Among 14 crystals that contain arsenic, we are looking for one with an estimated Vickers hardness of 8.0 GPa, within 0.1 GPa. We compute the estimated Vickers hardness for one crystal after another, using r2SCAN in VASP 6.6.1.

Each candidate's volume per atom is already known from earlier calculations, and the table collects them:

```
candidate    structure  volume per atom (Å³)
Al3SbAsP          P3m1                 24.11
Al2GaSbAs2        P3m1                 25.01
AlIn2As3         I-4m2                 26.46
Al3GaSbAs3          Pm                 24.36
Al3As2N          I-4m2                 17.71
In2AsP            Pmm2                 27.08
Al4GaSb2As3      I-4m2                 25.28
Ga2AsP          Pmn2_1                 21.43
AlGaIn2As4       P-4m2                 25.51
In6SbAsP4         C222                 27.63
Ga3As2N          I-4m2                 18.41
Ga4SbAs3        P6_3mc                 24.23
AlAs          P4_2/mnm                 23.94
Al3AsP2          I-4m2                 21.25
```

Earlier results for crystals that contain arsenic show that those with a larger volume per atom mostly have a lower estimated Vickers hardness, and we use this to guide the choice.

The first candidate is AlIn2As3, which gives 5.0 GPa. As the result falls short of the target, Al3AsP2, with a smaller volume per atom of 21.25 Å³, is calculated next and gives 7.5 GPa. With the value below the target, Ga3As2N is tried next for its smaller volume per atom of 18.41 Å³. The result is 8.0 GPa. That matches the target of 8.0 GPa, and we can stop after three runs.